Finding a crystal with the wanted density of states near the Fermi level among crystals of space group P3m1

Among 9 crystals of space group P3m1, we want one whose density of states near the Fermi level comes to 0.439 states/eV per atom, within 0.030 states/eV per atom. Calculations run one candidate at a time with revPBE in VASP. Below is the mean nearest-neighbour distance of each candidate, as found in earlier calculations.

```
candidate  mean nearest-neighbour distance (Å)
Ge2Sn3Pb                                 2.789
SiGe2Sn3                                 2.624
WMoC                                     2.130
InBP2                                    2.152
Ge2Sn3C                                  2.406
HfMoC                                    2.194
VFeC                                     1.965
Ni2BrN                                   1.999
HfAl2W3C2                                2.311
```

Past results for crystals of space group P3m1 point the way: a larger mean nearest-neighbour distance has mostly come with a lower density of states near the Fermi level, and the choice follows from that.

1. The first candidate is HfMoC, and its density of states near the Fermi level comes out as 0.643 states/eV per atom.
2. The value lies above the target, and Ge2Sn3C, whose mean nearest-neighbour distance of 2.406 Å is larger, is tried next. The result is 0.315 states/eV per atom.
3. From a straight line through the last two results, the target lies at a mean nearest-neighbour distance of about 2.326 Å. The best match left is HfAl2W3C2, with 2.311 Å, and it gives 0.400 states/eV per atom.

The search stops here without a match. Going by the results so far and the rule that guided the search, the crystal we are after should have a mean nearest-neighbour distance between 2.194 Å and 2.311 Å, but none of the candidates not yet tried falls in that range. The closest result came from HfAl2W3C2, at 0.400 states/eV per atom. This took three runs in total.